This memo tracks a search on ZrTi6N7 (C2/m). The biaxial strain in the (001) plane is varied until the volume per atom is 9.49 Å³ within 0.02 Å³. All runs use PET-OMAD-S in UPET. The run grid is fixed at -1.6, -0.8, 0, +0.8 and +1.6 %. Points between these settings cannot be run.

We begin at 0 % and get 9.66 Å³. The value so far is too high. Since stretching a crystal usually gives it more volume, the next setting is -0.8 %. It gives 9.57 Å³. A straight line through the last two runs reaches the target at about -1.51 %. The nearest available setting is -1.6 %. It gives 9.48 Å³. That meets the target of 9.49 Å³ within the tolerance. No further runs are needed.

The table gives every run described above, in order of execution.

| strain (%) | volume per atom (Å³) |
|---|---|
| 0 | 9.66 |
| -0.8 | 9.57 |
| -1.6 | 9.48 |